We search 13 crystals of three elements for one with a band gap of 2.252 eV to within 0.200 eV, computing each candidate in turn with PBE in Quantum ESPRESSO. The structures used here were obtained from an earlier relaxation with r2SCAN. The table lists each candidate with its known mean atomic mass.

| candidate | structure | mean atomic mass (u) |
|---|---|---|
| Hf2GeO6 | P-3m1 | 58 |
| CsCuS2 | Cmcm | 65 |
| Ta2Al5Ru | P4/mmm | 75 |
| AlIn2As3 | Imm2 | 80 |
| Ca3MgF8 | Pm-3m | 25 |
| TiWSi4 | Amm2 | 57 |
| TlCuO | P4_322 | 95 |
| CdPb3Te4 | C2/m | 156 |
| W2Si3Ge | I4_1md | 87 |
| TlAsF6 | R-3 | 49 |
| AgTe2Se | I4/mmm | 111 |
| InB5N6 | Cm | 21 |
| AlIn2Sb3 | Imm2 | 104 |

Prior data on crystals of three elements link a higher mean atomic mass with a smaller band gap in most cases. This relation directs the search.

First, W2Si3Ge is calculated, yielding 0.000 eV. Too low: the next candidate needs a lower mean atomic mass. TlAsF6, at 49 u, yields 4.853 eV. Linear estimation gives a mean atomic mass of about 69 u for the target. Among the candidates left, CsCuS2 lies nearest at 65 u, and its result is 0.971 eV. A linear estimate from the last two results places the target near a mean atomic mass of 60 u. The closest remaining candidate, Hf2GeO6 at 58 u, yields 2.337 eV. No further candidates need to be examined, since this crystal meets the tolerance.